The aim is to find, among 11 films with (010) faces that contain silicon, one with a work function of 3.6 eV within 0.1 eV. Candidates are calculated one after the other with r2SCAN in VASP 6.6.1. The table below lists the mean nearest-neighbour distance of each candidate from earlier calculations.

| candidate | crystal structure | film | mean nearest-neighbour distance (Å) |
|---|---|---|---|
| HfPtSi(010) | Pnma | 5.9 Å | 2.5120 |
| TiCoSi4(010) | Amm2 | 3.5 Å | 2.3354 |
| W2MoSi4Ge2(010) | C2/m | 4.6 Å | 2.5126 |
| Pd2SiGe(010) | Pmc2_1 | 12.3 Å | 2.4413 |
| CoNi3Si4(010) | Pmc2_1 | 11.3 Å | 2.2431 |
| VWSi4(010) | Cmmm | 3.9 Å | 2.4581 |
| TaWSi(010) | Ima2 | 9.0 Å | 2.5425 |
| TiSi(010) | Cmmm | 6.2 Å | 2.6303 |
| HfTiSiGe(010) | P2_1/m | 3.7 Å | 2.5804 |
| PtSi(010) | Pnma | 3.6 Å | 2.4277 |
| Si2GeSnC2(010) | Cm | 5.1 Å | 1.9773 |

Since earlier results for films with (010) faces that contain silicon mostly pair a larger mean nearest-neighbour distance with a smaller work function, the candidates are chosen accordingly. The search begins with VWSi4(010). Its work function is 4.5 eV. Being above the target, this calls for a larger mean nearest-neighbour distance. TiSi(010), at 2.6303 Å, gives 3.6 eV. With a result inside the tolerance, this is the crystal sought, found after two runs.